One of 12 palladium-doped crystals is wanted whose substitution energy is 11.86 eV within 0.40 eV. The substitution energy comes from r2SCAN runs in the unnamed code, one crystal per run.

For every candidate, the distance to the site's neighbours is already available from previous calculations and is listed below.

| candidate | crystal structure | defect | mean distance to neighbours (Å) |
|---|---|---|---|
| CdS | zinc blende | Pd-doped, cell of 32 atoms | 2.4249 |
| AlPt3 | Cu3Au type | Pd-doped, cell of 32 atoms | 2.7474 |
| Ti2NiPtSi2 | Pmn2_1 | Pd-doped, cell of 24 atoms | 2.7037 |
| AlNi | R-3m | Pd-doped, +1.6% biaxial strain in the (0001) plane, cell of 32 atoms | 2.6874 |
| TiPt3 | P6_3/mmc | Pd-doped, cell of 32 atoms | 2.7702 |
| FePt3 | P4/mmm | Pd-doped, cell of 32 atoms | 2.7446 |
| CuPt7 | Fm-3m | Pd-doped, cell of 32 atoms | 2.7559 |
| Si3N4 | P6_3/m | Pd-doped, cell of 42 atoms | 1.9875 |
| SiO2 | P3_221 | Pd-doped, cell of 54 atoms | 1.9064 |
| SrTiO3 | I4/mcm | Pd-doped, cell of 40 atoms | 1.9828 |
| PtMo3 | Pm-3n | Pd-doped, cell of 32 atoms | 2.7800 |
| LuInAu2 | Heusler | Pd-doped, cell of 32 atoms | 2.9431 |

In earlier results for palladium-doped crystals, distances to the site's neighbours and substitution energies mostly move in opposite directions: a larger distance to the site's neighbours, a lower substitution energy. The selection follows this trend.

1. We start with Pd-doped LuInAu2 and obtain -0.35 eV.
2. Below the target. Next is Pd-doped SiO2, whose distance to the site's neighbours is smaller at 1.9064 Å, with a result of 11.81 eV.

The crystal fits the target 11.86 eV. The search is finished.